At what biaxial strain in the (001) plane does the density of ZnCdTeSe (Pmm2) reach 5.530 g/cm³, within 0.005 g/cm³? Calculations with r2SCAN in VASP 6.6.1 were used to find out. Bear in mind that we can only look at 0, +1, +2 and +3 %, since those are the settings for which runs can be done here.

Starting from 0 %, the first result is 5.570 g/cm³. The value so far is too high. Since stretching a crystal usually lowers its density, the next setting to try is +2 %, which gives 5.495 g/cm³. From the last two runs, a linear estimate places the target at about +1.1 %. At +1 %, the closest available setting, the result is 5.532 g/cm³. This is within the tolerance of the target, so the search stops here after three runs.